### Density of TiRuO3 (R3c) as a function of biaxial strain in the (0001) plane

At which biaxial strain in the (0001) plane does the density of TiRuO3 (R3c) come to 6.739 g/cm³, within 0.010 g/cm³? Runs with PBEsol in Quantum ESPRESSO were made to find out. Runs were possible only at the following settings: -3, -2, -1 and 0 %.

At 0 %, the first run gave 6.540 g/cm³. The value so far was too low. Since stretching a crystal usually lowers its density, the next run used -2 %, which gave 6.661 g/cm³. The last two runs, joined by a straight line, met the target near -3.3 %. The next run used -3 %, as near as was available, and gave 6.732 g/cm³. With this the target was reached within the tolerance. The search took three runs in total.